So here's the problem: for Si (P6_3/mmc), what biaxial strain in the (0001) plane gives a density of 2.326 g/cm³, to within 0.008 g/cm³? We'll work it out with PBEsol calculations in Quantum ESPRESSO. We can only run the calculation at a fixed set of settings, namely 0, +1.5, +3 and +4.5 %.

Starting at +4.5 %, the result is 2.163 g/cm³. The current value is too low. It is known that stretching a crystal usually lowers its density. Following that, the next setting is +1.5 %, with a result of 2.273 g/cm³. If we draw a straight line through the last two runs, it reaches the target at about +0.1 %. The nearest setting we can use is 0 %, and that gives 2.330 g/cm³. Since this is within the tolerance of the target value, there is no need for another run.